**Target minimum direct gap in crystals of space group R-3**

The task is to identify which of 11 crystals of space group R-3 has a minimum direct gap within 0.200 eV of 5.533 eV, calculating the minimum direct gap with r2SCAN in VASP for one candidate at a time. Before the property calculations, each structure was relaxed with PBEsol.

Already available is the mean atomic mass of every candidate, as shown below.

| candidate | mean atomic mass (u) |
|---|---|
| MgSiO3 | 20 |
| BaNi2P2O8 | 34 |
| Ba2Zr2Ti3O12 | 42 |
| Li8TiO6 | 13 |
| In6WO12 | 56 |
| Li8HfO6 | 22 |
| Li8ZrO6 | 16 |
| Bi2TeO6 | 71 |
| Na2NbBiO6 | 44 |
| Al3GaO6 | 25 |
| MnGeO3 | 35 |

Earlier results for crystals of space group R-3 show that those with a higher mean atomic mass mostly have a smaller minimum direct gap. This guides the choice of candidates.

Candidate 1, Ba2Zr2Ti3O12, yields 3.414 eV. Too low. Next is Li8HfO6, whose mean atomic mass is lower at 22 u. Result: 6.411 eV. The last two results, on a straight line, place the target near a mean atomic mass of 28 u. We take Al3GaO6, the closest of the rest at 25 u, and obtain 5.636 eV. The target of 5.533 eV is reached with Al3GaO6, at 5.636 eV, after three runs.